Which of 11 crystals that contain germanium has an effective hole mass within 0.1 mₑ of 1.0 mₑ? Candidates are calculated one by one with r2SCAN in VASP.

For each candidate, the band gap from earlier calculations is given below.

| candidate | structure | band gap (eV) |
|---|---|---|
| Ca6GeO8 | Fm-3m | 3.2 |
| Si15Ge | Amm2 | 0.8 |
| Ge2PbTe2Se | Cm | 0.6 |
| GeSnTeSe | Cm | 0.3 |
| GeC7 | Cm | 1.8 |
| MgHgGe2As4 | I-4 | 0.3 |
| Si3GeC2N8 | Pm | 2.1 |
| Si7Ge3 | R3m | 0.7 |
| Si13Ge | Cm | 0.8 |
| SiGe5N8 | F-43m | 2.5 |
| Si5GeSn2 | Pm | 0.6 |

For crystals that contain germanium, earlier results link a larger band gap with a larger effective hole mass in most cases. Candidates are picked on that basis.

For the first candidate, Si5GeSn2, the effective hole mass comes out as 0.1 mₑ.

Since the value is below the target, a crystal with a larger band gap is chosen next. This is Si3GeC2N8 (2.1 eV), which gives 1.0 mₑ.

This is within the tolerance. The search ends after two runs with this crystal.